We search for the biaxial strain in the (001) plane that brings the volume per atom of MoGe2 (I4/mmm) to 14.723 Å³, within 0.020 Å³, using PBEsol calculations in GPAW 26.7.0. Calculations are available only at -1, -0.5, 0, +0.5 and +1 %.

We start at 0 % and obtain 14.835 Å³. The current value is too high, and stretching a crystal usually gives it more volume. The search therefore moves to -0.5 %, which yields 14.723 Å³. The result meets the target of 14.723 Å³ within tolerance, so the search stops here, after two runs.